Here we look for the share of P replaced by As at which the mean nearest-neighbour distance of InP (zinc blende) equals 2.58 Å, within 0.01 Å, based on PBE calculations in VASP 6.6.1. Runs are available only at the following settings: 0, 25, 50, 75 and 100 %.

A first run at 50 % yields 2.62 Å. The value is above the target, and a single run cannot tell the direction. A second run at 75 % gives 2.63 Å.

Since the result moved away from the target, the next run is made at 25 %, on the opposite side. It yields 2.60 Å. Going the same way a bit further, the run at 0 % gives 2.58 Å. The result lies within the tolerance, and the search is finished.